# Finding the biaxial strain in the (10-10) plane that gives Li7NbO6 (R3) the mean nearest-neighbour distance we want

The question here is at which biaxial strain in the (10-10) plane the mean nearest-neighbour distance of Li7NbO6 (R3) reaches 1.932 Å, within 0.001 Å. We'll answer it with PBEsol calculations in VASP 6.6.1. Keep in mind that the choices are 0, +1, +2 and +3 %. We can't do a run at any other setting.

We start at 0 % and get 1.921 Å. So far the result is too low. The physics helps here: stretching a crystal usually moves its atoms apart. Following that, we pick +1 %, which comes out at 1.924 Å. The linear estimate from the last two runs puts the target at about +3.7 %. At +3 %, the nearest option, we get 1.932 Å. This result meets the target within the tolerance, and with three runs made, we're finished.